Question: which pressure gives TiPd4Ge (P-6m2) a density of 10.417 g/cm³, to within 0.020 g/cm³? Runs with VASP at the PBEsol level settle it. The calculations are limited to 0, 3, 6 and 9 GPa.

A first calculation at 9 GPa yields 10.717 g/cm³.

The current value is too high. Pressure raises the density, so 3 GPa is the next choice, and it gives 10.421 g/cm³. That is within tolerance, so no further run is needed. The search took two runs.